# Which pressure gives Ba2SrZr2SnO9 (P3m1) the wanted density

At which pressure does the density of Ba2SrZr2SnO9 (P3m1) reach 6.601 g/cm³, within 0.030 g/cm³? This is answered with PBE calculations in VASP. The accessible settings are limited to 0, 4, 8, 12 and 16 GPa, and no intermediate values can be run.

Starting at 0 GPa, the result is 6.049 g/cm³. Because pressure raises the density, a value that is too low indicates which side to search next. The choice is 4 GPa, giving 6.207 g/cm³. The last step went the right way but not far enough, so the next run is at 12 GPa, further on. It gives 6.487 g/cm³. From a linear estimate through the last two runs, the target lies near 15.3 GPa. The run at 16 GPa, the closest available, gives 6.613 g/cm³. The search is complete, since this value is within the tolerance.